We want to know at which pressure the lattice parameter a of GeSn2C2 (Imm2) reaches 2.9610 Å, within 0.0010 Å. We answer this with LDA calculations in SIESTA 5.4.2. Runs are available at 0, 0.5, 1 and 1.5 GPa and at no other settings.

At 0 GPa, the starting point, the calculation yields 2.9643 Å.
The value obtained so far is too high. Since pressure usually shortens the lattice parameters, the next run uses 0.5 GPa, which gives 2.9569 Å.
We therefore have to stop without a setting that meets the target. The results for 0 GPa and 0.5 GPa bracket the target of 2.9610 Å, but both miss the tolerance. 0 GPa comes closest, giving 2.9643 Å. A straight line between the two results crosses the target at about 0.22 GPa.